For Ti3TaSi4 (Pmmm) I wanted the strain along [100] under uniaxial stress at which the mean nearest-neighbour distance reaches 2.5721 Å, within 0.0010 Å. I searched for it with PET-OMAD-S calculations in UPET 0.3.1. The available settings are -1.6, -0.8, 0, +0.8 and +1.6 %. No runs are possible between or beyond these values.

I began with a run at +1.6 % and got 2.5909 Å. At this point the result was too high. It is known that stretching a crystal usually moves its atoms apart, and that told me which side to search on. The next setting was 0 %, with a result of 2.5785 Å.

The last two runs put the target at about −0.83 % on a straight line. At −0.8 %, the nearest available setting, I got 2.5726 Å. Since this lies within the tolerance, no further runs were needed. The search took three runs in total.